To find the biaxial strain in the (001) plane that brings the volume per atom of ZrHf2TiO8 (C222) to 13.411 Å³ within 0.020 Å³, a series of PBEsol calculations was run in VASP 6.6.1. Calculations are, however, available only at 0, +1.5, +3 and +4.5 %, so the answer must be drawn from these settings alone.

The calculation at 0 % returns 13.272 Å³. Because stretching a crystal usually gives it more volume, a value that is too low indicates which side of the range to explore. The next run, at +3 %, yields 13.564 Å³. Drawing a straight line through the two most recent results, one expects the target at roughly +1.4 %. At +1.5 %, the nearest available setting, the value is 13.423 Å³. This falls within the tolerance, and the search concludes after three runs.